Calculations with BLYP (VASP 6.6.1) were run on one candidate after the other to find which of 10 crystals of space group Pmmm has a maximum atomic spin moment of 2.493 μB, with a tolerance of 0.060 μB. All crystal structures were relaxed beforehand with PBEsol. The density of states near the Fermi level of each candidate, known from earlier calculations, is listed in the following table.

\begin{tabular}{lr}
\hline
candidate & DOS within 0.2 eV of the Fermi level (states/eV per atom) \\
\hline
FeCoCuPd & 0.83 \\
FeCoPtRh & 1.17 \\
Mn2PdPt & 0.58 \\
FeCoNiPd & 0.68 \\
MnFeNi3Pd3 & 0.68 \\
MnFeCoPt & 1.51 \\
FeCoAuPd & 0.87 \\
MnFeCoPd & 1.61 \\
MnFeCo5Pt & 1.47 \\
FeCoNiPt & 0.68 \\
\hline
\end{tabular}

Since, for crystals of space group Pmmm, a higher density of states near the Fermi level has mostly been found together with a smaller maximum atomic spin moment, this trend served as a guide for the choice. The first candidate is Mn2PdPt, with a calculated maximum atomic spin moment of 3.757 μB. As the value is above the target, MnFeCo5Pt is chosen next for its higher density of states near the Fermi level of 1.47 states/eV per atom, and it gives 2.522 μB. Hence this crystal is the one being looked for, and no further candidates need to be examined.